### Screening crystals that contain silicon for a target effective hole mass

Target: an effective hole mass of 2.207 mₑ, within 0.040 mₑ, among 10 crystals that contain silicon. Candidates are calculated one at a time with PBE in SIESTA. The calculations use structures relaxed earlier with PBEsol. For each candidate, the minimum direct gap is already available from earlier calculations. Values are listed below.

| candidate | minimum direct gap (eV) |
|---|---|
| SiGe5N8 (R-3m) | 2.2 |
| TiSiGeN4 (Pm) | 2.3 |
| Mg2SiGeO6 (R3) | 4.7 |
| SiGe3O8 (C2/m) | 2.0 |
| Si9Ge (I-4m2) | 0.5 |
| Si7GeC8 (P3m1) | 3.3 |
| KAgSiO3 (C2/c) | 1.8 |
| ZrHf2Si3N8 (P1) | 2.6 |
| Si2P2S (Cmc2_1) | 1.4 |
| ZrSi5N8 (Pm) | 2.7 |

Guide for the choice: in earlier results on crystals that contain silicon, those with a larger minimum direct gap mostly had a larger effective hole mass.

First candidate: Si2P2S. Its effective hole mass is 0.449 mₑ.

Below target. Mg2SiGeO6, whose minimum direct gap is larger at 4.7 eV, gives 2.198 mₑ.

With a target of 2.207 mₑ, this crystal meets the criterion, and no further crystals are needed.